Target: a pressure of −1.6 GPa for Ga (diamond), within 0.2 GPa. The volume per atom is varied in BLYP runs with the unnamed plane-wave code. Runs are possible only at 26.509, 27.614, 27.615, 28.719, 29.823 and 30.928 Å³.

At 27.615 Å³, the first run gives 0.0 GPa. The current result is too high. This points to 28.719 Å³, because a smaller volume means a higher pressure, and the run at 28.719 Å³ gives −0.8 GPa. A straight line through the two latest runs hits the target at about 29.823 Å³. At 29.823 Å³, the nearest available setting, the result is −1.5 GPa. This is within tolerance of the target, so the search ends.